I looked for the biaxial strain in the (0001) plane that brings the density of SiP2O7 (P6_3/m) to 2.816 g/cm³, within 0.010 g/cm³, using PBEsol in VASP 6.6.1 and trying one setting after another. I should add that I can only run the calculations at -2, -1, 0, +1 and +2 % and at nothing in between.

The first setting was 0 %, with a result of 2.862 g/cm³. The value so far was too high, and since stretching a crystal usually lowers its density, the next setting had to lie on the side that corrects this. I chose +1 %, which gave 2.813 g/cm³. Since this lies within the tolerance, the search was complete after two runs.